The task: find which of 11 crystals of four elements reaches a minimum direct gap of 2.335 eV, within 0.090 eV, calculating one candidate at a time with AM05 in SIESTA 5.4.2. For each candidate, the formation energy is known from earlier calculations:

| candidate | formation energy (eV/atom) |
|---|---|
| Sr2InAgO4 (P4/mmm) | −1.8213 |
| Al2GaInSb4 (P-4m2) | −0.1046 |
| Ga4InAs2P3 (R3m) | −0.3276 |
| AlInSbAs (Pmm2) | −0.1839 |
| Tl2GeSnCl6 (Pm) | −1.0920 |
| BeCd3Te2Se2 (P3m1) | −0.3074 |
| TlBiTeSe (C2/m) | −0.3843 |
| MgPbTeSe (R3m) | −0.7447 |
| SiGeSn2O8 (Cmm2) | −1.7242 |
| LaMg2NbO6 (C2/m) | −2.7732 |
| CsPbIF2 (P4/mmm) | −1.9977 |

For crystals of four elements, earlier results link a higher formation energy to lower values of minimum direct gap in most cases, which guides the choice of candidate.

For MgPbTeSe, the first candidate, the minimum direct gap is 1.065 eV. Too low. Moving to a lower formation energy, the next candidate is CsPbIF2 (−1.9977 eV/atom), which yields 1.979 eV. Through the last two results, a straight line meets the target near a formation energy of −2.4857 eV/atom. LaMg2NbO6, with −2.7732 eV/atom, is closest of those left and gives 3.063 eV. For a target of 2.335 eV, the search rule and the results so far narrow the formation energy to between −2.7732 eV/atom and −1.9977 eV/atom. No untried candidate lies in this interval, so the search stops here. The closest result remains 1.979 eV, for CsPbIF2.